Can one of 13 crystals that contain tantalum reach a transverse speed of sound of 3.97 km/s? A match within 0.07 km/s counts. We test candidates one after another with SevenNet-0, run in SevenNet. Here are the candidates with their mean atomic mass, which is already known.

| candidate | mean atomic mass (u) |
|---|---|
| TaNbC2 (P4/mmm) | 74.5 |
| TaNbC2 (P-6m2) | 74.5 |
| TiTaNbO6 (C2/m) | 46.4 |
| HfTaCrN3 (Imm2) | 75.6 |
| KNaTa2O6 (P4/mmm) | 52.0 |
| CaTa2O6 (Fm-3m) | 55.3 |
| HfTiTaCo9 (P4mm) | 78.1 |
| K2TaNbO6 (Fm-3m) | 44.8 |
| TaNb2Al7Cu2 (Cm) | 56.9 |
| TaVC (P3m1) | 81.3 |
| Ta4NbC5 (R-3m) | 87.7 |
| TaW2MoC4 (Pmm2) | 86.6 |
| Ta2VMoO8 (Cm) | 53.1 |

The choice follows a trend seen in earlier results for crystals that contain tantalum. In these crystals, the transverse speed of sound mostly falls as the mean atomic mass rises. A higher mean atomic mass usually means a lower transverse speed of sound.

HfTiTaCo9 comes first. It gives 2.20 km/s.

Too low. K2TaNbO6 has a lower mean atomic mass, namely 44.8 u, so it comes next. It gives 4.35 km/s.

Fitting a straight line to the last two results gives a mean atomic mass of about 50.7 u. So KNaTa2O6 is next, at 52.0 u. Its result is 3.99 km/s.

That is close enough to 3.97 km/s. The search among the crystals ends here.